Using PBEsol in GPAW 26.7.0, calculate the work function of 9 films with (111) faces one by one until one comes to 4.588 eV within 0.050 eV. Table of mean nearest-neighbour distances for the candidates, taken from earlier calculations:

| candidate | crystal structure | film | mean nearest-neighbour distance (Å) |
|---|---|---|---|
| TiZn3(111) | Cu3Au type | 11.1 Å | 2.677 |
| Cu3Ag2(111) | – | 10 Å, Ag at the surface | 2.517 |
| Fe3Pt3Ge2(111) | – | 8 Å, Pt at the surface | 2.500 |
| CoSi2(111) | fluorite | 12.3 Å | 2.288 |
| Co(111) | – | 8 Å, Co at the surface | 2.403 |
| Ta3Cu(111) | Cu3Au type | 4.6 Å | 2.721 |
| W(111) | Pm-3n | 4.0 Å | 2.562 |
| FePd3(111) | Cu3Au type | 4.4 Å | 2.559 |
| Nb(111) | bcc | 7.6 Å | 2.668 |

Within films with (111) faces, earlier results suggest that a larger mean nearest-neighbour distance mostly means a smaller work function. Candidates picked with that in mind. For Nb(111), taken first, the calculated work function is 3.780 eV. Going to a smaller mean nearest-neighbour distance because the value is too low: Fe3Pt3Ge2(111), mean nearest-neighbour distance 2.500 Å, result 5.024 eV. Linear estimate from the last two results: target near a mean nearest-neighbour distance of 2.559 Å. Closest remaining candidate is FePd3(111) (2.559 Å). Result: 5.137 eV. Against the rule of thumb, FePd3(111) ends up further from the target. Evidently the mean nearest-neighbour distance alone does not decide it. Continuing the search. Going to a larger mean nearest-neighbour distance because the value is too high: W(111), mean nearest-neighbour distance 2.562 Å, result 4.622 eV. This crystal meets the target of 4.588 eV. Search ended after four runs.